Setting the density of LaHO (Fddd): a search over pressure

Search over pressure for LaHO (Fddd). Goal: density 5.492 g/cm³ ± 0.030 g/cm³. Each run uses PET-MAD-S 1.6 in UPET. Runs are available only at 0, 3, 6, 9 and 12 GPa.

First run, at 12 GPa: 5.607 g/cm³.
Pressure raises the density. With the value too high, the next run uses 9 GPa and gives 5.476 g/cm³.
This meets the target of 5.492 g/cm³ within tolerance, so no further runs are needed.
By interpolation, the value 5.492 g/cm³ is reached at about 9.37 GPa.